We want the thickness of a hydrogen-capped film with (110) faces at which SiC (zinc blende) has a minimum direct gap of 3.11 eV, within 0.06 eV. The calculations for this are done with HSE06@PBE in GPAW. A different method, PBEsol, was used earlier to relax the crystal structures. For this question, the runs are limited to 4.6, 7.7, 10.8 and 13.9 Å. Other settings cannot be computed here.

We start at 10.8 Å and get 2.84 eV. This value is below the target. With only one run, we cannot yet tell which direction helps, so we try 7.7 Å next and get 3.14 eV. Good, that lies within the tolerance of the target value. The search ends here.